## The mean nearest-neighbour distance of AlInAsP (Pmm2) as a function of pressure: locating a target value

Our question concerns AlInAsP (Pmm2): which pressure yields a mean nearest-neighbour distance of 2.4595 Å within 0.0009 Å? We proceed by running WC calculations in SIESTA 5.4.2. Since calculations could be done at 0, 0.5, 1 and 1.5 GPa only, the question must be answered among these values.

The search opens with a run at 0.5 GPa, which gives 2.4535 Å.
Because pressure usually brings the atoms closer together and the current value is too low, the search moves to 0 GPa. The result there is 2.4594 Å.
This lies within the tolerance, so 2.4595 Å counts as reached after two runs in total.